At which pressure does the lattice parameter a of Al3GaSb4 (P-43m) reach 6.0091 Å, within 0.0100 Å? This section answers the question with PBE calculations in GPAW. The runs can only be made at the following settings: 0, 1.5, 3 and 6 GPa.

At 0 GPa, the first run gives a value of 6.2157 Å. We know that pressure usually shortens the lattice parameters. With the current value too high, this points to 1.5 GPa as the next setting, which gives 6.1567 Å. If we draw a straight line through the last two results, it meets the target at roughly 5.3 GPa. We use the closest setting, 6 GPa, and obtain 6.0161 Å. That is close enough to 6.0091 Å, and no further runs are needed.